My aim was a crystal with a lattice parameter a of 7.9540 Å, within 0.0200 Å, chosen from 11 crystals of space group Fm-3m that contain oxygen. I calculated each candidate's lattice parameter a in turn with PBE in VASP. Each candidate's mean atomic mass was available before the search:

```
candidate,mean atomic mass (u)
Sr2TaAlO6,47.92
NbSnPb2O6,72.20
Ba2RuSnO6,59.04
Ba2ZrPbO6,66.91
TaAuPb2O6,88.83
LiPb2IO6,64.42
Ba2TaBiO6,76.06
ScCd2SbO6,48.75
Cs2AuPtO6,75.39
Ba2ZnTeO6,56.36
LiOsPb2O6,70.76
```

Earlier results offer a useful hint for crystals of space group Fm-3m that contain oxygen. Those with a higher mean atomic mass mostly also have a larger lattice parameter a, so I chose with that in mind.

The search opens with Ba2ZnTeO6, whose lattice parameter a turns out to be 8.2625 Å. The value is too high, so the next candidate has a lower mean atomic mass: Sr2TaAlO6, at 47.92 u, giving 7.8601 Å. A linear estimate points to a mean atomic mass of roughly 49.89 u. Among the remaining crystals, ScCd2SbO6 is closest at 48.75 u, and its result is 8.0442 Å. After three runs, the search ends without a match. Going by the results so far and the rule I used to steer the search, the crystal I was after should have a mean atomic mass between 47.92 u and 48.75 u. Yet none of the candidates I had not tried falls in that range. The closest I came was ScCd2SbO6, at 8.0442 Å.